I wanted to know at which biaxial strain in the (001) plane the strain normal to the plane of Sc2AlN3 (Immm) would come to -2.0 %, within 0.2 %. This was worked out with CHGNet 0.3.0+D3(BJ) calculations in the chgnet package. Runs were possible only at the settings -3, -1.5, +1.5 and +3 %, so the calculations were limited to these values.

The first setting tried was -1.5 %, and the result was 1.2 %. At this point the value was too high. From physics, a crystal that is stretched in a plane usually gets thinner across it. Following this, +1.5 % was run next and gave -1.0 %. A linear estimate based on the last two runs gave about +2.9 %. The run at the nearest available setting, +3 %, gave -2.0 %. This met the target of -2.0 % within the tolerance, so the search was complete.